Ga2In6Te3Se5 (Pm): finding the share of In replaced by Al that gives a chosen lattice parameter b

Which share of In replaced by Al brings the lattice parameter b of Ga2In6Te3Se5 (Pm) to 3.9061 Å, within 0.0090 Å? Calculations with PBE+D3(BJ), carried out in GPAW 26.7.0, settle this. Only the settings 0, 16.7, 66.7, 83.3 and 100 % can be computed.

Starting at 100 %, we obtain 3.8745 Å.

The opening run sat at one end of the range of settings. Its value is too low. This leaves only the settings on one side. The search continues with 83.3 %, which yields 3.9080 Å. The result falls within the tolerance around the target. The search is complete after two runs.